We seek the pressure at which the maximum zone-centre phonon frequency without LO shift of ScAuSn (half-Heusler) reaches 230 cm⁻¹ within 1 cm⁻¹, using calculations with PBEsol in Quantum ESPRESSO. Computations were restricted to 0, 1.5, 3 and 6 GPa.

We start at 0 GPa, which gives 208 cm⁻¹. With the first run at an end of the range and its value too low, the remaining candidates all lie on one side. 3 GPa comes next and yields 220 cm⁻¹. A linear estimate from the last two runs puts the target at about 5.5 GPa. The nearest setting available is 6 GPa, which gives 230 cm⁻¹. This meets the target within tolerance, which ends the search.